The aim here is to find the biaxial strain in the (001) plane at which the density of ZnSnTeC (I2_12_12_1) reaches 5.93 g/cm³, within 0.01 g/cm³. This is done with calculations using PBE in VASP 6.6.1. Calculations can only be carried out at the following settings: -2, -1, 0, +1 and +2 %.

The first run, at 0 %, gives 6.00 g/cm³. At this stage the value is too high. Since stretching a crystal usually lowers its density, the search moved to +1 %, and the calculation there gave 5.93 g/cm³. This meets the target of 5.93 g/cm³ within the tolerance, and the search ends.